We are looking for a crystal among 9 crystals of three elements with a refractive index of 3.043, give or take 0.030. Each candidate is calculated in turn with PBE+D3(BJ) in VASP 6.6.1. The table below lists the minimum direct gap for each candidate, as found in earlier calculations.

```
candidate        minimum direct gap (eV)
LiScBr4 (Cmmm)                       2.1
RbKCl2 (P4/mmm)                      5.0
MgGeO3 (P4mm)                        2.4
GaAlP2 (P3m1)                        1.7
Al4SeS3 (P3m1)                       2.4
LaTeCl (P6_3mc)                      2.4
Li2MgO2 (P-3m1)                      5.2
SnPb3I8 (P2/m)                       2.0
InAgCl4 (C2/m)                       1.9
```

Earlier results for crystals of three elements show that those with a larger minimum direct gap mostly have a lower refractive index. We use that to pick the next candidate. We start with MgGeO3, which gives 1.930. That is too low, so we pick a crystal with a smaller minimum direct gap next: GaAlP2, whose minimum direct gap is 1.7 eV. It gives 3.031. This is close enough to the target of 3.043, so the search ends with this crystal after two runs.